Among 12 crystals that contain carbon, we look for a basal-plane product of resistivity and mean free path of 11.0 ×10⁻¹⁶ Ω m², allowing 0.3 ×10⁻¹⁶ Ω m². Candidates are calculated one after another with PBE in VASP 6.6.1. Earlier calculations give the volume per atom of each candidate, listed below.

```json
[
  {"candidate": "Nb2VCN2", "structure": "I4mm", "volume per atom (Å³)": 10.4},
  {"candidate": "ZrCrCN", "structure": "R3m", "volume per atom (Å³)": 10.8},
  {"candidate": "TiNbCN", "structure": "P4/mmm", "volume per atom (Å³)": 10.5},
  {"candidate": "YNi2B2C", "structure": "I4/mmm", "volume per atom (Å³)": 10.9},
  {"candidate": "HfNbC2", "structure": "R-3m", "volume per atom (Å³)": 11.8},
  {"candidate": "HfMoC", "structure": "P3m1", "volume per atom (Å³)": 14.2},
  {"candidate": "TiCrC", "structure": "P3m1", "volume per atom (Å³)": 11.3},
  {"candidate": "HfNbWC3", "structure": "P3m1", "volume per atom (Å³)": 11.3},
  {"candidate": "Zr3CN2", "structure": "P-3m1", "volume per atom (Å³)": 12.5},
  {"candidate": "NbRuCN", "structure": "P3m1", "volume per atom (Å³)": 10.8},
  {"candidate": "TiWC", "structure": "R3m", "volume per atom (Å³)": 12.8},
  {"candidate": "TiMoC", "structure": "R3m", "volume per atom (Å³)": 12.8}
]
```

We are guided by a trend from earlier results for crystals that contain carbon: a larger volume per atom mostly comes with a larger basal-plane product of resistivity and mean free path.

The first candidate is NbRuCN, with a basal-plane product of resistivity and mean free path of 7.3 ×10⁻¹⁶ Ω m². Since the value falls short, we try HfNbC2, whose volume per atom is larger at 11.8 Å³. It gives 11.1 ×10⁻¹⁶ Ω m². This crystal fits the search, and no further candidates need to be checked.